The question is which of 9 crystals of the CsCl type has a formation energy within 0.10 eV/atom of −0.91 eV/atom. Calculations with LDA in the unnamed code are made for one candidate after another.

The table below gives the known mean atomic mass for every candidate.

| candidate | mean atomic mass (u) |
|---|---|
| SrTe | 107.61 |
| BaS | 84.70 |
| SrO | 51.81 |
| AuZn | 131.18 |
| NiAl | 42.84 |
| BaO | 76.66 |
| KF | 29.05 |
| CaO | 28.04 |
| CuZn | 64.46 |

Earlier results for crystals of the CsCl type show that those with a higher mean atomic mass mostly have a higher formation energy. This guides the choice of candidates.

The first candidate is KF. Its formation energy comes out as −2.86 eV/atom.

A result that is too low calls for a higher mean atomic mass. The candidate BaO has 76.66 u. It yields −2.61 eV/atom.

Being below the target, this calls for a candidate with a higher mean atomic mass. AuZn, at 131.18 u, gives −0.23 eV/atom.

A straight line through the last two results puts the target at a mean atomic mass of about 115.60 u. Of the crystals left, SrTe comes nearest (107.61 u) and gives −1.57 eV/atom.

The four runs did not yield a crystal that meets the target of −0.91 eV/atom. On the basis of the results and the search rule, such a crystal would have a mean atomic mass between 107.61 u and 131.18 u. There is no remaining candidate in that range. The closest value obtained was −1.57 eV/atom, for SrTe.